### Finding the biaxial strain in the (001) plane that gives ZnTe (zinc blende) a chosen volume per atom

The task: find the biaxial strain in the (001) plane at which ZnTe (zinc blende) has a volume per atom of 29.97 Å³, to within 0.06 Å³. We compute with PBE in VASP. The set of possible settings consists of 0, +1.2, +2.4 and +3.6 % and nothing in between.

We begin with 0 %. The result is 29.50 Å³. We know that stretching a crystal usually gives it more volume. With the current value too low, this points to +1.2 %, which yields 29.83 Å³. The last step went the right way but not far enough, so we go on to +2.4 %. It gives 30.14 Å³. We find no setting that satisfies the tolerance. The target 29.97 Å³ falls between the results of the adjacent settings +1.2 % and +2.4 %. The nearer one is +1.2 %, at 29.83 Å³, and a straight line through both results crosses the target at about +1.7 %.